### Which biaxial strain in the (001) plane gives Ta (bcc) the volume per atom we want

For Ta (bcc), I look for the biaxial strain in the (001) plane at which the volume per atom comes to 17.826 Å³, within 0.020 Å³, using PBEsol in the unnamed code. The available runs cover 0, +1, +2 and +3 %, with nothing in between.

The first run, at 0 %, gives 17.678 Å³. So far the value comes out too low. I choose +2 % next because stretching a crystal usually gives it more volume, and it gives 17.953 Å³. The linear estimate from the last two runs puts the target at about +1.1 %. At +1 %, the closest setting I can use, the value is 17.813 Å³. That result is close enough to 17.826 Å³, and the search ends after three runs.